Selecting from crystals that contain cadmium a crystal with a chosen effective electron mass

The task is to find which of 11 crystals that contain cadmium has an effective electron mass of 0.162 mₑ, within 0.008 mₑ. The effective electron mass is calculated with SCAN in GPAW 26.7.0, one candidate at a time. All crystal structures were first relaxed with a different method, namely r2SCAN, and then used in these calculations.

Previous calculations provide the minimum direct gap for all candidates. They are shown in the table that follows.

```
candidate        minimum direct gap (eV)
CaMg2CdTe4 (Cm)                      2.2
CdPbSeS (P3m1)                       1.1
CaMg2CdO4 (Cm)                       2.4
Cd4TeSe3 (Cm)                        0.7
ZnCdSe2 (P3m1)                       1.1
ZnCdTe2 (P3m1)                       1.0
CdZnS2 (P-4m2)                       1.8
CaMg2CdSe4 (Cm)                      2.4
CaMg2CdS4 (Cm)                       3.0
MgCdSe2 (P3m1)                       1.7
ZnCdO2 (P3m1)                        0.3
```

For crystals that contain cadmium, previous results indicate that the minimum direct gap and the effective electron mass tend to rise together, those with a larger minimum direct gap mostly having a larger effective electron mass. We use this to pick candidates.

For ZnCdSe2, the first candidate, the calculation gives an effective electron mass of 0.102 mₑ.

The result lies below the target. We therefore turn to a crystal with a larger minimum direct gap, namely CdZnS2 (1.8 eV), and obtain 0.168 mₑ.

This crystal is therefore the one we were looking for.